The aim here is to find the pressure that gives Al2Cu (I4/mcm) a lattice parameter a of 5.9102 Å, within 0.0070 Å. I ran the calculations with PBEsol in GPAW 26.7.0. The available settings are 0, 3, 6 and 9 GPa. No runs are possible between or beyond these values.

I started at 0 GPa, which gave 6.0052 Å. The value so far is too high. Since pressure usually shortens the lattice parameters, I moved to 6 GPa, which gave 5.9072 Å. Since this lies within the tolerance, no further runs were needed. The search took two runs in total. Between the runs, an interpolation puts the exact value of 5.9102 Å at about 5.82 GPa.